This search goes through 10 crystals of space group P31m that contain nitrogen to find one with an elastic constant C12 of 115.1 GPa within 0.9 GPa. The calculations use PBEsol in the unnamed plane-wave code, one crystal at a time. The following table lists the formation energy of each candidate, taken from earlier calculations.

```
candidate      formation energy (eV/atom)
Sc3Al3In5BN12                       -0.75
In6AsN5                              0.04
Al5GaN6                             -1.32
ScIn5N6                             -0.28
Ga6AsN5                             -0.40
Al6PN5                              -1.21
Sc6AsN5                             -1.63
Al2Ga3InN6                          -0.78
GaIn5N6                             -0.08
Ga6PN5                              -0.45
```

In earlier results for crystals of space group P31m that contain nitrogen, crystals with a higher formation energy were mostly found to have a lower elastic constant C12. This is taken into account when selecting the next candidate.

The search begins with Al5GaN6. Its calculated elastic constant C12 is 134.6 GPa.

Since the value is too high, the next candidate is Ga6AsN5, with a higher formation energy of -0.40 eV/atom. Its result is 102.5 GPa.

A straight line through the last two results places the target at a formation energy of about -0.76 eV/atom. The closest remaining candidate is Sc3Al3In5BN12 (-0.75 eV/atom), which gives 117.2 GPa.

The result lies above the target. We therefore move to a higher formation energy and calculate Ga6PN5 (-0.45 eV/atom), which yields 107.3 GPa.

The search ends here without a match. Based on the results so far and the rule that guided the search, the wanted crystal should have a formation energy between -0.75 eV/atom and -0.45 eV/atom, but none of the untried candidates falls in that range. The closest result came from Sc3Al3In5BN12, at 117.2 GPa.